**Screening crystals of three elements for a target longitudinal speed of sound**

This search goes through 8 crystals of three elements one at a time, calculating the longitudinal speed of sound with TPSS in VASP, until one reaches 5.2 km/s within 0.1 km/s.

Earlier calculations give the following values of mean nearest-neighbour distance for the candidates.

```
candidate         structure  mean nearest-neighbour distance (Å)
V4CN3                 Pm-3m                               2.0609
KPbF3      cubic perovskite                               2.6125
LiRuN                P6_3mc                               2.0745
MgAgSn         half-Heusler                               2.8148
HfTeF2               P4/mmm                               2.2430
Al4SbAs3              P-43m                               2.5122
TaFeSb         half-Heusler                               2.5606
NaLiCl2              P4/mmm                               2.7151
```

As a guide: in earlier results for crystals of three elements, a larger mean nearest-neighbour distance usually came with a lower longitudinal speed of sound.

1. We begin with HfTeF2. Its longitudinal speed of sound is calculated as 4.8 km/s.
2. The value falls short, so we pick LiRuN, with a smaller mean nearest-neighbour distance of 2.0745 Å. Result: 5.2 km/s.

This crystal meets the target of 5.2 km/s, so no further candidates need checking.